Screening of crystals of two elements by Sommerfeld coefficient

The task is to find a crystal with a Sommerfeld coefficient of 2.25 mJ/(K²·mol of atoms), within 0.06 mJ/(K²·mol of atoms), among 11 crystals of two elements. Calculations run one by one with PBEsol+DMFT in w2dynamics. The input structures had been relaxed with r2SCAN first. The calculations assume a paramagnet at 600 K.

Table of quasiparticle mass enhancements, one per candidate, from earlier calculations:

| candidate | mass enhancement |
|---|---|
| AuPd (Fd-3m) | 1.1 |
| VMo (CsCl type) | 1.2 |
| NbTe4 (P4/mcc) | 1.1 |
| VCu3 (P4/mmm) | 1.3 |
| MoB3 (R-3m) | 1.0 |
| CrNi4 (I4/m) | 1.8 |
| TiNi3 (Cu3Au type) | 1.2 |
| TaRu (Cmmm) | 1.1 |
| Al5Mo (R32) | 1.0 |
| W2Mo3 (I4/mmm) | 1.1 |
| Pt2Mo (I4/mmm) | 1.3 |

Known trend for crystals of two elements: quasiparticle mass enhancement and Sommerfeld coefficient mostly rise together. The choice of candidates follows this.

The search starts with VMo, which gives 1.73 mJ/(K²·mol of atoms).

The value is too low, so the search moves to a larger quasiparticle mass enhancement. VCu3 has 1.3, and its result is 2.21 mJ/(K²·mol of atoms).

This crystal fits. The search is complete after two runs.